### Choosing the pressure at which NiSi2 (fluorite) attains a required mean nearest-neighbour distance

At which pressure does the mean nearest-neighbour distance of NiSi2 (fluorite) reach 2.2968 Å, to within 0.0020 Å? Calculations with r2SCAN in the unnamed plane-wave code are used to find out. Only the settings 0, 2, 4, 6 and 8 GPa are available for calculation.

At 0 GPa, the starting point, the result is 2.3312 Å.

As things stand the result is too high. We know that pressure usually brings the atoms closer together, and this points towards 4 GPa. That setting gives 2.3132 Å.

A linear estimate from the last two runs puts the target at roughly 7.6 GPa. We therefore run at 8 GPa, the closest available setting, and obtain 2.2973 Å.

The value lies inside the tolerance, so the search finishes with three runs.